Sought among 8 crystals of space group I-4m2: a band gap of 1.315 eV, within 0.100 eV. Candidates are calculated one at a time with r2SCAN in VASP. Earlier calculations give the mean nearest-neighbour distance of each candidate:

```
candidate,mean nearest-neighbour distance (Å)
Ga2CuAsS2,2.3335
MgHg2Te3,2.8197
Al2GaN3,1.9002
AlSb2As3,2.6131
ScGeBiTe4,2.9415
Zn3Be2Se4S,2.3253
Ga2InAs2P,2.4567
ScPbBiTe4,3.0179
```

In earlier results for crystals of space group I-4m2, mean nearest-neighbour distances and band gaps mostly move in opposite directions: a larger mean nearest-neighbour distance usually means a smaller band gap. This guides the choice.

Starting with Al2GaN3: band gap 3.788 eV.

The value is above the target, so the next candidate has a larger mean nearest-neighbour distance. This is AlSb2As3 (2.6131 Å), which gives 0.000 eV.

The last two results, joined linearly, point to a mean nearest-neighbour distance of about 2.3656 Å. Of those left, Ga2CuAsS2 is closest (2.3335 Å). Result 0.395 eV.

Since the target is undershot, the next candidate is Zn3Be2Se4S, whose mean nearest-neighbour distance is smaller at 2.3253 Å, and it returns 2.548 eV.

The results and the search rule point to a mean nearest-neighbour distance between 2.3253 Å and 2.3335 Å. No untried candidate falls inside that range, so the search stops here. The closest was Ga2CuAsS2, at 0.395 eV.